For Al4CoNi3 (Im-3m), we searched for the biaxial strain in the (001) plane yielding a strain normal to the plane of -2.50 % within 0.20 %, with each run calculated at the MEAM level in LAMMPS 22 Jul 2025. Runs can be carried out only at -1, -0.5, +0.5 and +1 %, with no intermediate settings.

Starting at -0.5 %, we obtain 1.19 %. So far the value is too high. It is known that a crystal that is stretched in a plane usually gets thinner across it, and the search therefore continues with +1 %, for which we obtain -2.40 %. The result lies close enough to -2.50 % to fall within the tolerance, and no further runs are needed.